For SiC (P6_3mc), the biaxial strain in the (0001) plane was sought at which the calculated mean nearest-neighbour distance equals 1.9014 Å within 0.0005 Å. All runs used PBEsol in GPAW 26.7.0. Runs are restricted to 0, +1.5, +3 and +4.5 %.

Starting at +1.5 %, the calculation yields 1.8994 Å. So far the result is too low, and stretching a crystal usually moves its atoms apart. The search therefore moves to +4.5 %, where the value is 1.9028 Å. A linear estimate from the last two points puts the target near +3.3 %, so the next run is at +3 %, the closest available setting. It yields 1.9016 Å. With this value inside the tolerance, the search is complete.